The strain normal to the plane of NbW3SeS7 (Pm) was to be brought to 0.3 %, within 0.1 %, by choosing the biaxial strain in the (001) plane. Each run used LDA in SIESTA 5.4.2. Runs were possible only at -2, -1, +1 and +2 %.

The first run, at -2 %, gave 0.7 %.

It is known that a crystal that is stretched in a plane usually gets thinner across it. Because the current value was too high, -1 % was chosen next. It gave 0.3 %. As this lay within the tolerance, the search stopped here, having used two runs.